### Finding a crystal with a chosen effective hole mass among crystals that contain aluminium

Here we have 12 crystals that contain aluminium, and we look for one with an effective hole mass of 0.171 mₑ, within 0.020 mₑ. The effective hole mass is calculated for one candidate at a time with LAK in VASP. A different method, PBEsol, was used earlier to relax the crystal structures.

From earlier calculations we already know the band gap of each candidate. Here they are:

```
candidate	structure	band gap (eV)
AlGa2Sb2As	Imm2	0.88
AlIn2AsP2	I-4m2	1.92
Y2AlInN4	R3m	1.64
AlGa2AsP2	P3m1	1.95
AlIn2AsP2	P3m1	1.62
AlGaInAs3	P3m1	1.01
Al5SbAs2P2	R3m	0.77
AlGa2In3As6	P1	1.16
AlGaInSb3	P3m1	0.39
AlGa2InO6	P-3m1	3.15
AlGa2SbAs2	Imm2	1.21
Al6SbAs2P3	C2	1.66
```

Earlier results for crystals that contain aluminium show that those with a larger band gap mostly have a larger effective hole mass. We use this to guide our choice. We begin with Al6SbAs2P3, and the result is 0.326 mₑ. To bring the value down, we go to a crystal with a smaller band gap: AlIn2AsP2 (P3m1), at 1.62 eV. This gives 0.256 mₑ. We are above the target, which points to a smaller band gap. The next candidate is AlGa2SbAs2, with a band gap of 1.21 eV, and it gives 0.173 mₑ. This is the one we were after, with the target of 0.171 mₑ met, and the search ends after three runs.